Screening crystals that contain iodine for a given effective electron mass

An effective electron mass of 0.26 mₑ, within 0.01 mₑ, is sought among 10 crystals that contain iodine. Candidates are calculated one after another with GLLB-SC in GPAW. The calculations used structures relaxed beforehand with PBE+D3(BJ).

For each candidate, the minimum direct gap was calculated earlier. These values appear below.

\begin{tabular}{lrr}
\hline
candidate & structure & minimum direct gap (eV) \\
\hline
Sb2IBrO2 & P4mm & 2.8 \\
As2Te2ICl & P3m1 & 1.3 \\
SnPbI4 & P2/m & 3.1 \\
AuI & P4\_2/ncm & 2.6 \\
Sb2Te2ICl & P3m1 & 1.1 \\
Bi2Te2ICl & P3m1 & 1.8 \\
BiSbI6 & P312 & 2.9 \\
Ca4PI5 & I4/mmm & 4.1 \\
HgPb2I6 & P3m1 & 2.3 \\
BiSbI6 & R3 & 3.4 \\
\hline
\end{tabular}

Among crystals that contain iodine, a larger minimum direct gap mostly goes with a larger effective electron mass, according to earlier results. The search made use of this.

First, Sb2Te2ICl is tried. It gives an effective electron mass of 0.21 mₑ.

This is too low. A crystal with a larger minimum direct gap is next. This is As2Te2ICl, with a minimum direct gap of 1.3 eV. It gives 0.24 mₑ.

The result is too low. The next crystal, Bi2Te2ICl, has a larger minimum direct gap of 1.8 eV. It yields 0.26 mₑ.

This crystal is therefore the one sought.